## Finding the pressure that gives ZrPbSeO2 (P4/mmm) a chosen volume per atom

The aim of this experiment is to find the pressure at which ZrPbSeO2 (P4/mmm) has a volume per atom of 18.09 Å³, with a tolerance of 0.08 Å³. The runs use PBEsol in ABINIT. Within this protocol, a run can be made at each of 0, 3, 6 and 12 GPa, and at no setting outside this list.

The first run, at 0 GPa, gives 18.58 Å³. So far the result is too high. It is known that pressure lowers the volume per atom. The search therefore continues with 6 GPa, and the calculation returns 17.65 Å³. The last two runs, joined by a straight line, point to roughly 3.2 GPa. The closest setting that can be used is 3 GPa, and it yields 18.08 Å³. The result lies close enough to the target of 18.09 Å³, and the search stops after three runs.